Calculations with PBE in VASP determine at which pressure the change in volume per atom of Si (Cmcm) reaches -8.36 %, to within 0.30 %. No setting other than 2, 4, 6 and 8 GPa can be run.

At 4 GPa, the first run yields -4.60 %. One run cannot show the direction for a value above the target. A run at 6 GPa is added and gives -6.55 %. A straight line through the last two runs reaches the target at about 7.9 GPa. The nearest available setting, 8 GPa, gives -8.31 %. The result lies close enough to -8.36 %, within the tolerance, and the search is complete.

The table gives every run from this text, in order of execution.

```
pressure (GPa),change in volume (%)
4,-4.60
6,-6.55
8,-8.31
```